## A search among crystals of three elements for a prescribed elastic constant C12

Which of 16 crystals of three elements has an elastic constant C12 of 56.89 GPa (tolerance 4.00 GPa)? Candidates are evaluated sequentially with MACE-MPA-0 in MACE 0.3.16.

Earlier calculations give the volume per atom of each candidate:

| candidate | structure | volume per atom (Å³) |
|---|---|---|
| NbNi6Mo | P-6m2 | 12.18 |
| BeHg2Te3 | P3m1 | 32.01 |
| Al2Ga2Pd7 | P-6m2 | 15.92 |
| Ta2Si3C5 | P3m1 | 11.94 |
| CoCuAu | P3m1 | 14.04 |
| FeNi2Pd | R3m | 12.56 |
| Co2NiPd | P-6m2 | 12.28 |
| Be3CdO4 | I-42m | 9.04 |
| Nb6InPb | Pm-3 | 19.23 |
| ScAgSi | P-62m | 17.95 |
| Er2ZnSi | P4/mmm | 21.36 |
| TaCrCo | P3m1 | 13.63 |
| Y2Te2O | P-6m2 | 27.80 |
| CoAgAs4 | R-3m | 18.73 |
| MnInCu2 | Heusler | 15.14 |
| ZrGeO4 | I-4m2 | 12.97 |

Previous results for crystals of three elements establish a tendency for the elastic constant C12 to be lower where the volume per atom is larger. The search makes use of this.

1. The search starts with Er2ZnSi: 78.47 GPa.
2. Since the result is too high, the next candidate has a larger volume per atom. Y2Te2O, with 27.80 Å³, gives 59.61 GPa.

This crystal meets the criterion. The search ends after two runs.